Here we search for the strain along [0001] under uniaxial stress that gives WMoSe3S (P3m1) a volume per atom of 19.6 Å³, within 0.1 Å³. Each run is a calculation with rev-vdW-DF2 in VASP 6.6.1. One practical point before we go on: calculations can be done only at -3, -1.5, 0, +1.5 and +3 %.

The first run, at 0 %, gives 19.9 Å³. The current result is too high. We can use what we know, namely that stretching a crystal usually gives it more volume, to pick -1.5 % as the next setting. It gives 19.6 Å³. This result is within the tolerance, and we are done after two runs.